**Finding the biaxial strain in the (0001) plane that gives ZnCd5S6 (R3) its target density**

We want the biaxial strain in the (0001) plane at which the density of ZnCd5S6 (R3) comes to 4.912 g/cm³, give or take 0.010 g/cm³. Calculations with PBEsol in VASP 6.6.1 should tell us. Keep in mind that the calculations can only be done at -3, -2, -1 and 0 %.

First up is 0 %, giving 4.772 g/cm³. So far the result is too low. We know that stretching a crystal usually lowers its density, so that points to -1 % as the next setting. It gives 4.826 g/cm³.

A linear estimate from the last two points puts the target near -2.6 %, so we run the closest setting, -3 %, and get 4.939 g/cm³. We now have the target bracketed by -3 % and -1 %. Next is -2 %, between them, giving 4.882 g/cm³. This one does not converge on a setting. The target, 4.912 g/cm³, lies between what -3 % and -2 % give, and both are outside the tolerance. -3 % comes closest with 4.939 g/cm³. Linear interpolation suggests about -2.5 % would hit it.